## Tuning the mean nearest-neighbour distance of PtRu9 (P-6m2) by adjusting the shear strain between [1-100] and [11-20]

Calculations with MACE-MPA-0, run in MACE, are used to find the shear strain between [1-100] and [11-20] that brings the mean nearest-neighbour distance of PtRu9 (P-6m2) to 2.645 Å, allowing 0.001 Å either way. The choice is limited, as the calculations can be carried out only at 0, +1.8, +3.6 and +5.4 %.

We begin at 0 %, which yields 2.653 Å.

The search began at an extreme setting, and the result came out too high. That leaves settings on one side only. Trying +1.8 % next gives 2.648 Å.

The linear estimate from the two latest runs is about +2.9 %. Running at +3.6 %, the nearest possible setting, gives 2.644 Å.

That is within the tolerance, so the search stops here.